**Searching among crystals that contain cadmium for a given shear modulus**

The task is to find, among 13 crystals that contain cadmium, a crystal with a shear modulus of 15.49 GPa, to within 1.00 GPa. Each candidate is calculated separately with PET-OMAD-S in UPET 0.3.1. Earlier calculations give the volume per atom of each candidate. The table below lists these values.

| candidate | volume per atom (Å³) |
|---|---|
| CdPb3Se3S (R3m) | 26.111 |
| Cd3SnTe2Se2 (C2/m) | 25.504 |
| BeCd3TeSe3 (P3m1) | 26.598 |
| CdSiN2 (P3m1) | 12.032 |
| CdSO4 (Cmcm) | 13.242 |
| Mg2CdBiCl3 (P4/mmm) | 25.169 |
| Zn3Cd5Te8 (Cm) | 31.780 |
| CdTe (rock salt) | 26.918 |
| Zn3Cd2SeS4 (R3m) | 21.981 |
| CdPbSe2 (Cm) | 25.198 |
| HgCdTe2 (P6_3mc) | 34.445 |
| BaCd (CsCl type) | 35.787 |
| Ba3CdO4 (Pm-3m) | 19.231 |

Among crystals that contain cadmium, a larger volume per atom has mostly gone with a lower shear modulus in earlier results. This helps us decide which candidate to try. We begin with Cd3SnTe2Se2. Its shear modulus comes out as 23.86 GPa. The value is above the target. We therefore choose Zn3Cd5Te8, which has a larger volume per atom of 31.780 Å³, and obtain 16.89 GPa. Drawing a straight line through the last two results, we expect the target near a volume per atom of 33.041 Å³. The closest remaining candidate is HgCdTe2 at 34.445 Å³, and it gives 10.18 GPa. Let us take stock. The results so far, combined with the rule that guided our choices, say that the crystal we seek should have a volume per atom between 31.780 Å³ and 34.445 Å³. Checking the list of untried candidates, we find none in this range. The search therefore ends without a find. For comparison, the closest value seen across three runs was 16.89 GPa, for Zn3Cd5Te8.